For 11 crystals of space group F-43m, the task is to find one whose mean nearest-neighbour distance equals 1.62 Å within 0.03 Å, by calculating the mean nearest-neighbour distance of single candidates in the unnamed code with PBEsol. The table below lists the candidates together with their mean atomic mass, which is available beforehand.

```
candidate    mean atomic mass (u)
HfSnO4                       60.2
SiGeO4                       27.5
Ta4InTe4Se4                 128.1
MnFePdSi                     61.3
Ga5CuSe8                     74.6
ZrNi4Sn                      74.1
NbMnTlCo                    102.8
MgCr4CdSe8                   69.7
MnCoRuSi                     60.8
MgIn4HgS8                    67.2
KEuHfCrO6                    51.8
```

The choice of candidates is guided by earlier results for crystals of space group F-43m, in which a higher mean atomic mass mostly goes with a larger mean nearest-neighbour distance.

The search begins with Ga5CuSe8, giving 2.45 Å. Since the value was above the target, KEuHfCrO6 was tried next, with a lower mean atomic mass of 51.8 u. The result was 2.06 Å. As the last result is too high, SiGeO4, with a lower mean atomic mass (27.5 u), was calculated next and gave 1.63 Å. This crystal reproduces 1.62 Å within the tolerance and is therefore the one that was looked for.